A target volume per atom among crystals of space group I4/mcm

Which of 9 crystals of space group I4/mcm has a volume per atom of 29.384 Å³, within 0.700 Å³, is determined by calculating the volume per atom for one candidate at a time with PET-OMat-S in UPET 0.3.1. The mean atomic mass is already known for each candidate and is listed below.

```
candidate  mean atomic mass (u)
SrMnO3                     38.1
HgPbSe2                   141.4
KSn2Br5                    84.5
V5SiB2                     38.1
MnCo2                      57.6
InSe                       96.9
Y5Ni2Bi                    96.4
Ti2Ni                      51.5
In5Bi3                    150.1
```

Among crystals of space group I4/mcm, a higher mean atomic mass has mostly gone with a larger volume per atom in earlier results. The choice of candidate is guided by this.

Calculation of the first candidate, Ti2Ni, yields 14.775 Å³. A higher mean atomic mass is sought because the last value is too low. The candidate Y5Ni2Bi (96.4 u) is taken and gives 25.153 Å³. As the last value lies below the target, InSe, with a higher mean atomic mass of 96.9 u, follows. It yields 28.921 Å³. The crystal sought is thereby found, and no further candidates are examined.